Finding the pressure at which Re (hcp) reaches a target lattice parameter a

The task is to find the pressure at which Re (hcp) has a lattice parameter a of 2.751 Å, to within 0.001 Å. Each run uses r2SCAN in GPAW. Runs can only be done at 0, 2.5, 5 and 10 GPa. Nothing in between is available.

At 5 GPa, the first calculation yields 2.739 Å. We know that pressure usually shortens the lattice parameters. With the value so far too low, the next setting to try is 0 GPa. It gives 2.751 Å. That is close enough to the target of 2.751 Å, so the search stops here after two runs.